This workflow looks for the biaxial strain in the (100) plane that brings the mean nearest-neighbour distance of TiO2 (C2/m) to 1.8637 Å, allowing a deviation of 0.0007 Å, and answers the question with MACE-MPA-0 calculations in MACE 0.3.16. Calculations are limited to a fixed set of settings, namely -0.75, 0, +0.75 and +1.5 %.

The first run, at 0 %, gives 1.8682 Å.
The latest result is too high. The next setting is taken from the side indicated by the fact that stretching a crystal usually moves its atoms apart, so the search proceeds to -0.75 %, where the value is 1.8637 Å.
This meets the target of 1.8637 Å: at -0.75 % the value is 1.8637 Å, after two runs in total.